### Screening of crystals of space group P-4m2 for minimum optical phonon frequency

Calculations with rSCAN in VASP 6.6.1 are used to search 9 crystals of space group P-4m2 for a minimum optical phonon frequency of 87.97 cm⁻¹, within 5.00 cm⁻¹. One candidate is calculated at a time. The mean atomic masses of the candidates are known beforehand and are tabulated below.

| candidate | mean atomic mass (u) |
|---|---|
| SiSnC2 | 42.7 |
| GaInAs2 | 83.6 |
| In2AsP | 83.9 |
| Al2SbAs | 62.7 |
| GaInSb2 | 107.0 |
| Mg3HgS4 | 50.2 |
| GaInN2 | 53.1 |
| GaBP2 | 35.6 |
| InBP2 | 46.9 |

For crystals of space group P-4m2, earlier results indicate that the minimum optical phonon frequency is mostly lower where the mean atomic mass is higher. This trend is used to select the next candidate. Starting with In2AsP, the calculation yields a minimum optical phonon frequency of 56.68 cm⁻¹. The result lies below the target, so GaInAs2 is taken next because of its lower mean atomic mass of 83.6 u. It gives 48.94 cm⁻¹. The calculation for GaInAs2 runs against the rule of thumb, moving the result away from the target. Other influences besides the mean atomic mass must be present. The search continues. Since the result falls short of the target, the next candidate should have a lower mean atomic mass. This is Al2SbAs (62.7 u), which gives 86.77 cm⁻¹. This crystal meets the target of 87.97 cm⁻¹ within the tolerance and is the one sought.